Target: a density of states near the Fermi level of 0.69 states/eV per atom (tolerance 0.01 states/eV per atom) for VS2 (CdI2 type), to be reached by adjusting the share of S replaced by Sb. Method LDA, code CP2K. The choice of setting is restricted to 0, 5.56, 12.5 and 25 %.

At 12.5 %, the result is 0.65 states/eV per atom. Too low. To find the direction, a second run follows at 25 %, giving 0.69 states/eV per atom. This is within the tolerance, and the search ends after two runs.